**Selecting from crystals of space group C2/m by maximum zone-centre phonon frequency without LO shift**

Among 13 crystals of space group C2/m, one with a maximum zone-centre phonon frequency without LO shift within 20 cm⁻¹ of 134 cm⁻¹ is sought. Calculations with PET-OMat-S in UPET are run for one candidate at a time. Listed below is the volume per atom of the candidates, as found in earlier calculations.

```
candidate  volume per atom (Å³)
Ni3Cu4                    11.26
ZrTi2N3                   10.51
Ru3OsAs8                  17.25
CrW7                      15.68
HfTi3C4                   10.83
Ba2Ca5                    47.74
Co3IrSi8                  13.62
Zr2Si3Sb                  18.55
Ge3Te2Se                  25.61
Pb5TeSe4                  31.05
Mg4ZnPd                   18.64
Ti3WO8                    11.12
Zr4V4ReW3                 17.53
```

Guided by earlier results for crystals of space group C2/m, the search assumes that a larger volume per atom mostly means a lower maximum zone-centre phonon frequency without LO shift.

For Mg4ZnPd, the first candidate, the result is 281 cm⁻¹. Since the value is above the target, a candidate with a larger volume per atom is chosen: Ge3Te2Se, at 25.61 Å³. Its result is 158 cm⁻¹. By a linear estimate from the last two results, the target corresponds to a volume per atom of about 26.97 Å³. Among those left, Pb5TeSe4 is nearest with 31.05 Å³. It gives 128 cm⁻¹. This crystal is the one that was looked for, found after three runs.